This section identifies which of 13 crystals of space group Cm has a maximum zone-centre phonon frequency without LO shift of 486 cm⁻¹, within 20 cm⁻¹. The maximum zone-centre phonon frequency without LO shift is calculated for one candidate at a time with r2SCAN in the unnamed plane-wave code. The table below lists the bulk modulus of each candidate, taken from earlier calculations.

\begin{tabular}{lr}
\hline
candidate & bulk modulus (GPa) \\
\hline
AlGaIn2P4 & 77.9 \\
AlGaInAs3 & 68.1 \\
In4SbAsP2 & 57.1 \\
AlGaInP3 & 81.5 \\
HgCdSe2 & 50.8 \\
Ga4SbAsP2 & 72.3 \\
YSc4InN6 & 196.8 \\
AlGaInN3 & 179.7 \\
AlGaInSb3 & 50.6 \\
Al4SbAsP2 & 75.3 \\
Si10GeC & 101.7 \\
SiGe & 84.5 \\
ZrTiPb2O6 & 116.9 \\
\hline
\end{tabular}

Earlier results for crystals of space group Cm show that those with a higher bulk modulus mostly have a higher maximum zone-centre phonon frequency without LO shift. This trend guides the choice of candidates.

The first candidate is AlGaInN3, with a maximum zone-centre phonon frequency without LO shift of 706 cm⁻¹. Since the result is too high, ZrTiPb2O6 is chosen next for its lower bulk modulus (116.9 GPa). Its calculation yields 718 cm⁻¹. Contrary to the guide, the result for ZrTiPb2O6 lies further from the target. The bulk modulus alone does not decide the outcome, so the search proceeds. A result above the target calls for a crystal with a lower bulk modulus. The next candidate, In4SbAsP2 (57.1 GPa), gives 307 cm⁻¹. The last two results, taken on a straight line, point to a bulk modulus of about 83.1 GPa. The closest remaining crystal, SiGe with 84.5 GPa, gives 486 cm⁻¹. This crystal thus meets the target of 486 cm⁻¹ within the tolerance and ends the search after four runs.